For NbMo (Cmmm), the pressure giving a volume per atom of 16.2 Å³ within 0.1 Å³ is sought through PBE calculations in VASP. Runs are available at 0, 4, 8 and 16 GPa and at no intermediate values.

Initially, at 0 GPa, the value is 16.8 Å³. At this stage the result is too high. It is known that pressure lowers the volume per atom. The search therefore moves to 8 GPa, which yields 16.2 Å³. This value is within the tolerance, and the search stops here after two runs.